# The pressure that gives Ru (hcp) a chosen change in volume per atom

For Ru (hcp), the change in volume per atom depends on pressure. The aim is a value of −1.3 %, within 0.2 %. The calculations are done with PBE in CP2K. The settings at which a calculation may be performed are restricted to 4, 8, 12 and 16 GPa.

A first calculation at 8 GPa gives −2.4 %. The value is below the target. The direction is not yet known. A second run at 16 GPa gives −4.5 %. A linear estimate puts the target near 3.8 GPa. The nearest setting available is 4 GPa. There the result is −1.2 %. This result is within the tolerance. In total the search used three runs.